The question was which of 12 crystals that contain yttrium has a mean nearest-neighbour distance of 1.92 Å, within 0.04 Å. The mean nearest-neighbour distance had to be calculated with SevenNet-l3i5 in SevenNet for one candidate at a time. The table below lists the mean atomic mass of each candidate, which was known beforehand:

| candidate | structure | mean atomic mass (u) |
|---|---|---|
| Y2InCu | P4/mmm | 89 |
| NdYTa2O8 | P2 | 60 |
| La2YAlO6 | P3m1 | 49 |
| YAlSe3 | P6_3/mmc | 71 |
| YAl5N6 | P3m1 | 26 |
| Ho3YN4 | Pm-3m | 80 |
| YAlNi | P-62m | 58 |
| YCo5 | P6/mmm | 64 |
| YGaTl | P-62m | 121 |
| YGa3O6 | R3 | 39 |
| LaYSc2O6 | Pm | 41 |
| LuYO3 | P2/m | 62 |

The search was guided by a trend seen in earlier results for crystals that contain yttrium, namely that a higher mean atomic mass mostly comes with a larger mean nearest-neighbour distance. The first candidate was Ho3YN4, for which the mean nearest-neighbour distance came out as 2.44 Å. To bring the value down, the next crystal needed a lower mean atomic mass. I took La2YAlO6, with 49 u, and the result was 2.23 Å. The result being too high, the next candidate was YAl5N6, which has a lower mean atomic mass (26 u). It gave 1.93 Å. This is the crystal sought. The search took three runs in total.